**The elastic constant C44 of crystals with the cubic perovskite structure that contain fluorine and a search for a set value**

The task is to find which of 8 crystals with the cubic perovskite structure that contain fluorine has an elastic constant C44 of 35 GPa, to within 1 GPa. We work through the candidates one by one. The calculations use SevenNet-l3i5 in SevenNet. The following table gives the formation energy of every candidate, taken from earlier calculations.

```
candidate  formation energy (eV/atom)
KMgF3                           -3.33
LiMgF3                          -3.14
NaMgF3                          -3.24
KSnF3                           -2.47
MgAgF3                          -2.54
KPbF3                           -2.51
CsHgF3                          -2.04
RbSnF3                          -2.49
```

Earlier results for crystals with the cubic perovskite structure that contain fluorine show a trend. Those with a higher formation energy mostly have a lower elastic constant C44. I used this to choose the next candidate. The first candidate is KMgF3. Its elastic constant C44 comes out as 43 GPa. The result is above the target. The next candidate should have a higher formation energy. We choose LiMgF3, at -3.14 eV/atom. It gives 31 GPa. The last two results give a linear estimate of about -3.20 eV/atom for the formation energy. Among those left, NaMgF3 is nearest, at -3.24 eV/atom. It gives 36 GPa. This is within the tolerance of the target. So this is the crystal we were looking for.